## Locating the pressure that yields a desired volume per atom for AlNi (CsCl type)

Using GPAW 26.7.0 with PBEsol, we search for the pressure that brings the volume per atom of AlNi (CsCl type) to 11.64 Å³ within 0.02 Å³. Calculations are available only at 0, 2, 4 and 8 GPa.

At 0 GPa, the initial calculation yields 11.78 Å³. The value obtained so far is too high. It is known that pressure lowers the volume per atom, so the search moves to 2 GPa and obtains 11.64 Å³. This value falls inside the tolerance, which concludes the search.